The task is to pick, from 9 crystals of space group Pmn2_1 that contain oxygen, the one whose refractive index is 1.779 within 0.020. We work through the candidates one by one, using PBE in VASP 6.6.1.

Before we start, it helps to look at the band gap of each candidate, which is known from earlier calculations.

| candidate | band gap (eV) |
|---|---|
| InHO2 | 1.74 |
| AlHO2 | 5.69 |
| SiGeO4 | 2.56 |
| Li3VO4 | 3.92 |
| Li3PO4 | 5.92 |
| ZrGeO4 | 1.77 |
| YHO2 | 4.83 |
| GaHO2 | 2.98 |
| TiGeO4 | 1.56 |

Earlier results tell us something helpful about crystals of space group Pmn2_1 that contain oxygen: those with a larger band gap mostly have a lower refractive index. We let this guide the search.

1. We start with SiGeO4. The calculation gives 1.983.
2. Too high. The next candidate should have a larger band gap, so we take Li3VO4, at 3.92 eV, and get 1.783.

The search ends with Li3VO4, at 1.783. That meets the target, and it needed two runs.